### Finding a crystal with the right maximum zone-centre phonon frequency without LO shift among crystals that contain copper

We want to find, among 11 crystals that contain copper, a crystal with a maximum zone-centre phonon frequency without LO shift of 314.7 cm⁻¹, allowing 20.0 cm⁻¹ either way. The maximum zone-centre phonon frequency without LO shift is calculated for one candidate after another with HSE06 in the unnamed code. Before we start, it helps to look at the mean nearest-neighbour distance of each candidate, which is known from earlier calculations.

```json
[
  {"candidate": "La2CuPd (P4/mmm)", "mean nearest-neighbour distance (Å)": 3.1853},
  {"candidate": "CdCu2SiS4 (Pmn2_1)", "mean nearest-neighbour distance (Å)": 2.2345},
  {"candidate": "NiCuO2 (R-3m)", "mean nearest-neighbour distance (Å)": 1.8439},
  {"candidate": "TaAlCu2 (P4/mmm)", "mean nearest-neighbour distance (Å)": 2.6003},
  {"candidate": "Cu4AgSn (C2)", "mean nearest-neighbour distance (Å)": 2.6313},
  {"candidate": "Al2Cu2SeS3 (C2)", "mean nearest-neighbour distance (Å)": 2.2962},
  {"candidate": "Ti3Cu (Pm-3n)", "mean nearest-neighbour distance (Å)": 2.5619},
  {"candidate": "Al2CuIr (Heusler)", "mean nearest-neighbour distance (Å)": 2.5898},
  {"candidate": "Cu2Sn3 (P-3m1)", "mean nearest-neighbour distance (Å)": 2.7334},
  {"candidate": "Sr2NiCuSb2 (P-6m2)", "mean nearest-neighbour distance (Å)": 2.8301},
  {"candidate": "Zn2AlCu5 (I4/mmm)", "mean nearest-neighbour distance (Å)": 2.5871}
]
```

Earlier results for crystals that contain copper show that those with a larger mean nearest-neighbour distance mostly have a lower maximum zone-centre phonon frequency without LO shift. We can use this to guide our choice. Starting with Sr2NiCuSb2, we get a maximum zone-centre phonon frequency without LO shift of 205.4 cm⁻¹. To bring the value up toward the target, we try TaAlCu2, with a smaller mean nearest-neighbour distance of 2.6003 Å. The result is 281.9 cm⁻¹. From a linear estimate through the last two points, the target lay near a mean nearest-neighbour distance of 2.5018 Å. The nearest candidate left was Ti3Cu, with 2.5619 Å. Its result was 309.3 cm⁻¹. This lies within the tolerance, so the search ends with this crystal.